# A screen of crystals of three elements by formation energy

The target is a formation energy of -0.24 eV/atom, within 0.03 eV/atom. There are 10 crystals of three elements to choose from. Candidates are calculated one by one, using PBE in VASP 6.6.1. We start from known values. Earlier calculations give the mean nearest-neighbour distance of all candidates, listed here.

| candidate | structure | mean nearest-neighbour distance (Å) |
|---|---|---|
| Fe5CoRh4 | P4/m | 2.541 |
| Lu3C2I | P-3m1 | 2.549 |
| TaNbGe | P3m1 | 2.651 |
| CaCu5O6 | P3m1 | 1.983 |
| In2AsP | P2_13 | 2.597 |
| Al3As2N | I-4m2 | 2.232 |
| InAg2Au | P4/mmm | 2.928 |
| W2MoSi6 | C222 | 2.572 |
| Ga3Sb4As7 | R3m | 2.607 |
| ZnCdO2 | Cmmm | 2.052 |

Among crystals of three elements, a larger mean nearest-neighbour distance mostly goes with a higher formation energy. Earlier results show this. We use it to pick the next candidate.

1. The first candidate is W2MoSi6. Its formation energy comes out at -0.34 eV/atom.
2. Too low. The next candidate needs a larger mean nearest-neighbour distance. That is TaNbGe, at 2.651 Å. Its result is 0.04 eV/atom.
3. A linear estimate points to a mean nearest-neighbour distance of roughly 2.593 Å. Of the remaining crystals, In2AsP is closest, with 2.597 Å. The calculation gives -0.11 eV/atom.

The search ends here without a match. The results so far and the guiding rule place the wanted mean nearest-neighbour distance between 2.572 Å and 2.597 Å. No untried candidate falls in that range. The closest result came from W2MoSi6, with -0.34 eV/atom.